Among 10 sheets that contain sulfur, we look for an electron affinity of 4.35 eV within 0.07 eV. Candidates are run one after another, with LDA in VASP. Before the calculations, the structures were relaxed with r2SCAN+D3(BJ).

We already have the band gap of every candidate from earlier calculations. The table shows them.

```
candidate           form  band gap (eV)
Mo2TeS3     single layer          1.424
In2SeS          3 layers          1.478
Pt2Sn3S10   single layer          1.601
ZrSnS4      single layer          0.194
HfSn3S8         3 layers          0.726
MoSeS           2 layers          1.155
Zr3Se2S4    single layer          0.835
Hf3TiS8     single layer          0.657
ZrHf3Se3S5  single layer          0.616
Zr2Hf3S10       2 layers          1.006
```

For sheets that contain sulfur, those with a larger band gap mostly have a smaller electron affinity. We use this to choose the next candidate.

We calculate ZrHf3Se3S5 first and get 5.47 eV. Above target. MoSeS has a larger band gap, 1.155 eV, and gives 4.32 eV. That matches 4.35 eV. The search ends after two runs.